The question is which biaxial strain in the (0001) plane brings the volume per atom of LiAsO3 (R-3) to 10.090 Å³, within 0.030 Å³. Each run uses PBEsol in SIESTA. Runs can be made at -1.6, -0.8, 0, +0.8 and +1.6 % and at no other settings.

At 0 %, the result is 9.835 Å³. The current value is too low. As stretching a crystal usually gives it more volume, the search steps to +1.6 % and obtains 10.105 Å³.

This is within tolerance of the target, 10.090 Å³, and the search ends after two runs. Interpolating between runs puts exactly 10.090 Å³ at about +1.511 %.